The question is at which pressure the lattice parameter a of CoHSe2 (Cmcm) reaches 3.51 Å, within 0.01 Å. This can be answered with calculations using PET-OMat-S in UPET. Only the following settings can be run: 0, 2.5, 5 and 10 GPa.

Starting at 2.5 GPa, the calculation gives 3.55 Å. The value so far is too high. Since pressure usually shortens the lattice parameters, the next setting to try is 5 GPa, which gives 3.51 Å. This result is close enough to 3.51 Å, and the search ends after two runs.